Goal: among 14 crystals that contain lithium, find one with a minimum direct gap of 4.241 eV (tolerance 0.200 eV). Each candidate is calculated separately in the unnamed code at the HSE06 level. Structures used here were first relaxed at the r2SCAN level. Candidates with their known mean atomic mass:

<table>
<tr><th>candidate</th><th>structure</th><th>mean atomic mass (u)</th></tr>
<tr><td>Cs2LiSbI6</td><td>Fm-3m</td><td>115.6</td></tr>
<tr><td>LiGaTe2</td><td>P3m1</td><td>83.0</td></tr>
<tr><td>LiYS2</td><td>I-42d</td><td>40.0</td></tr>
<tr><td>LiNbO3</td><td>R3c</td><td>29.6</td></tr>
<tr><td>LiCSN</td><td>R3m</td><td>16.3</td></tr>
<tr><td>LiNbO2</td><td>P6_3/mmc</td><td>33.0</td></tr>
<tr><td>KLiTa2O6</td><td>R3m</td><td>50.4</td></tr>
<tr><td>LiAlTe2</td><td>P3m1</td><td>72.3</td></tr>
<tr><td>LiInS2</td><td>I-42d</td><td>46.5</td></tr>
<tr><td>Li5NCl2</td><td>R-3m</td><td>15.0</td></tr>
<tr><td>Li3TaO4</td><td>Pmn2_1</td><td>33.2</td></tr>
<tr><td>LiCuCl2</td><td>R-3m</td><td>35.3</td></tr>
<tr><td>LiAlS2</td><td>I-42d</td><td>24.5</td></tr>
<tr><td>K2LiSbI6</td><td>Fm-3m</td><td>96.8</td></tr>
</table>

Among crystals that contain lithium, a higher mean atomic mass mostly goes with a smaller minimum direct gap, according to earlier results. The choice follows this.

The first calculation, for LiAlS2, gives 4.587 eV.

Since the value is too high, a crystal with a higher mean atomic mass is chosen next. This is LiNbO3, with 29.6 u, and it gives 5.103 eV.

For LiNbO3 the value went the wrong way. The mean atomic mass alone does not decide the outcome. To bring the value down, KLiTa2O6 is chosen (mean atomic mass 50.4 u, higher). Result: 3.320 eV.

Linear estimate: target at a mean atomic mass near 39.7 u. Of the remaining candidates, LiYS2 at 40.0 u comes closest. Result: 4.188 eV.

This crystal fits the target, and the search ends after four runs.